A target band gap in crystals that contain tin

The goal: among 16 crystals that contain tin, find a band gap of 0.440 eV. Within 0.100 eV is fine. The band gap comes from r2SCAN, run in VASP 6.6.1, candidate by candidate.

First, the mean atomic mass. We already have it for all of them:

| candidate | mean atomic mass (u) |
|---|---|
| SnO2 (Fddd) | 50 |
| Si7Sn3 (I-4m2) | 55 |
| InAg9AuSn (P4mm) | 117 |
| Zn2CdSn3Se3S3 (P31m) | 78 |
| VRh2Sn (I4/mmm) | 94 |
| Au4SnSb (R3) | 171 |
| ZrTiSn2O6 (Fm-3m) | 47 |
| Si4SnC (Imm2) | 41 |
| Ge4SnTe5 (Cm) | 105 |
| YNbNi2Sn2 (R3m) | 89 |
| BaSnB2O6 (R-3) | 37 |
| Si2GeSnSe8 (P3) | 73 |
| ZrSnSe4 (I-4) | 88 |
| HfSi2SnO8 (Immm) | 40 |
| Ti4PdPt3Sn4 (P-43m) | 113 |
| MgSnSeC (I2_12_12_1) | 58 |

We look at earlier results for crystals that contain tin. Those with a higher mean atomic mass mostly show a smaller band gap. So we choose with that in mind.

1. Let's begin with ZrTiSn2O6. We get 2.139 eV.
2. Too high. So next we want a higher mean atomic mass. That's VRh2Sn, at 94 u. It gives 0.000 eV.
3. The straight line through the last two results hits the target near 84 u in mean atomic mass. Of the crystals left, ZrSnSe4 is nearest, with 88 u. It comes out at 1.233 eV.
4. Above target. Next is YNbNi2Sn2, whose mean atomic mass is higher, at 89 u. We get 0.480 eV.

This crystal fits. The search ends here.